### Search among crystals of three elements for a target effective electron mass

The question is which of 12 crystals of three elements has an effective electron mass of 0.55 mₑ, within 0.02 mₑ. The effective electron mass is calculated for one candidate at a time with WC in Quantum ESPRESSO 7.5. The calculations were done on structures that had previously been relaxed with PBE.

Values of minimum direct gap, known for each candidate from previous calculations, are summarised in the following table.

```
candidate  structure  minimum direct gap (eV)
ZrHfS4         P-4m2                      0.8
ZrHf3O8        P-4m2                      4.3
TlReS4      I4_1/amd                      1.1
La3LuO6          R-3                      3.8
Ge5SnN8        F-43m                      1.3
Si5PbN8         R-3m                      0.9
Pb3SeS2       I4/mmm                      0.3
MgSiAs2       Pna2_1                      1.4
LiGaS2         I-42d                      2.7
Al4As3P         Amm2                      1.3
Al2SbAs        P-4m2                      1.0
Hf3TiS8        P-4m2                      0.3
```

The candidates were chosen with the help of a trend seen in earlier results for crystals of three elements: where the minimum direct gap is larger, the effective electron mass is mostly larger as well.

The first candidate is Si5PbN8, for which 0.29 mₑ is obtained. Since the value is too low, a larger minimum direct gap is looked for. MgSiAs2 (1.4 eV) is chosen and gives 0.37 mₑ. Following a straight line through the last two results, a minimum direct gap of about 2.5 eV should fit. LiGaS2, with 2.7 eV, is the nearest remaining and gives 0.33 mₑ. The rule of thumb is not followed by LiGaS2, whose result lies further from the target. Other factors than the minimum direct gap must play a part, and the search is continued. With the result below the target, La3LuO6 is calculated next, as its minimum direct gap of 3.8 eV is larger. This yields 0.55 mₑ. Since the result lies within the tolerance of the target, the search among the crystals is ended here, after four runs.